We're looking through 8 crystals that contain tin for a mean nearest-neighbour distance of 2.96 Å, with a tolerance of 0.02 Å. The mean nearest-neighbour distance of each candidate is calculated with PBE+SOC in SIESTA 5.4.2 as we go. Already known for each candidate is its mean atomic mass, shown below.

\begin{tabular}{lrr}
\hline
candidate & structure & mean atomic mass (u) \\
\hline
Sn7C & Amm2 & 105.4 \\
SiSn3 & P-4m2 & 96.1 \\
SnTe & rock salt & 123.2 \\
HgSnTeSe & Pmm2 & 131.5 \\
SiGeSn2 & P3m1 & 84.5 \\
CuSn & R-3m & 91.1 \\
BaSnO3 & cubic perovskite & 60.8 \\
In2Ag3Sn2 & C2/m & 113.0 \\
\hline
\end{tabular}

Earlier results for crystals that contain tin show that those with a higher mean atomic mass mostly have a larger mean nearest-neighbour distance, so we use that to choose.

1. We start with SnTe, whose mean nearest-neighbour distance comes out as 3.22 Å.
2. The result exceeds the target, and the search turns to a lower mean atomic mass. The choice is Sn7C, at 105.4 u, which yields 2.58 Å.
3. From a straight line through the last two results, we'd want a mean atomic mass around 116.0 u. That points to In2Ag3Sn2 (113.0 u), with a result of 2.97 Å.

This is the crystal that meets 2.96 Å, and we stop.